For PtSe2 (CdI2 type), we seek the strain along [1-100] under uniaxial stress at which the uniaxial stress equals 2.61 GPa within 0.30 GPa, using PBE+D3(BJ) calculations in the unnamed plane-wave code. For reference, the available settings are -2.4, -1.2, +1.2 and +2.4 %, and no others.

A first run is made at +1.2 %. The result is 1.63 GPa.

It is known that more stretching needs more tensile stress. With the current value too low, the next setting to try is +2.4 %, which yields 3.29 GPa. Neither +1.2 % nor +2.4 % gives a result within the tolerance, although the target of 2.61 GPa lies between them and they are neighbours. The closer of the two is +2.4 %, at 3.29 GPa. Linear interpolation puts the target at about +1.9 %.